The aim was to find the strain along [0001] under uniaxial stress at which the Drude plasma energy of NbB2 (P6/mmm) reached 8.646 eV, within 0.005 eV. This was determined by calculations with r2SCAN in the unnamed plane-wave code. Runs were possible only at the following settings: -1, -0.5, 0, +0.5 and +1 %.

Starting at 0 %, the calculation gave a value of 8.656 eV. The value was above the target. To establish the direction of change, a second run was made at +0.5 %, and it gave 8.678 eV.

The last step had gone in the wrong direction, so the next run was made on the other side, at -0.5 %. It gave 8.632 eV. The target of 8.646 eV lay between the results for the neighbouring settings -0.5 % and 0 %, but neither came within the tolerance. The closer of the two was 0 %, with 8.656 eV. A straight-line interpolation between the two results placed the target at about -0.21 %.